We search 16 bismuth-doped crystals for one with a substitution energy of 3.9 eV within 0.1 eV, calculating the substitution energy with r2SCAN in VASP for one candidate at a time.

The table below lists the distance to the site's neighbours of each candidate from earlier calculations.

```
candidate	crystal structure	defect	mean distance to neighbours (Å)
Zn2SeS	R3m	Bi-doped, cell of 32 atoms	2.618
Si7Ge	P3m1	Bi-doped, cell of 32 atoms	2.620
Si3Sn	P-4m2	Bi-doped, cell of 32 atoms	2.674
PdIrGe	P4/nmm	Bi-doped, cell of 24 atoms	2.675
TiSiC2	P3m1	Bi-doped, cell of 48 atoms	2.270
ZrAg5Sn2	Pmm2	Bi-doped, cell of 32 atoms	3.128
ZnSiAs2	I-42d	Bi-doped, cell of 32 atoms	2.738
Ge2SnTe3	Cm	Bi-doped, cell of 24 atoms	3.206
Hg2TeS	R3m	Bi-doped, cell of 28 atoms	2.802
Ge3Sn3TeSe5	P3m1	Bi-doped, cell of 36 atoms	3.140
NaAlTeS	Pmm2	Bi-doped, cell of 32 atoms	2.690
SnSeS	I4_1md	Bi-doped, cell of 24 atoms	2.806
Ta3WN4	P-6m2	Bi-doped, cell of 32 atoms	2.448
Sc5Pb3	P6_3/mcm	Bi-doped, cell of 32 atoms	3.211
MgCdTe2	P3m1	Bi-doped, cell of 36 atoms	2.868
Cd3TeSe2	P-3m1	Bi-doped, cell of 24 atoms	3.074
```

Earlier results for bismuth-doped crystals show that those with a larger distance to the site's neighbours mostly have a lower substitution energy, and this trend guides the choice among the candidates. Starting with Bi-doped Ge2SnTe3, we find a substitution energy of 0.8 eV. The value falls short of the target, and we choose Bi-doped NaAlTeS, whose distance to the site's neighbours is smaller at 2.690 Å. It gives 1.4 eV. Since the result is too low, the next candidate has a smaller distance to the site's neighbours. For Bi-doped TiSiC2 (2.270 Å), we obtain 3.9 eV. The result identifies this crystal as the one sought.